Goal: a band gap of 1.60 eV for AuBr (P4_2/ncm), within 0.01 eV, by adjusting the number of layers. All runs use PBE+D3(BJ) in VASP. The workflow only runs at a fixed set of settings, so I can choose among 1, 2, 3 and 4 layers and no other values.

The run at 2 layers comes first and gives 1.68 eV. This is too high. To learn which way to move, I run a second point at 3 layers, which gives 1.60 eV. The value is within the tolerance, which completes the search in two runs.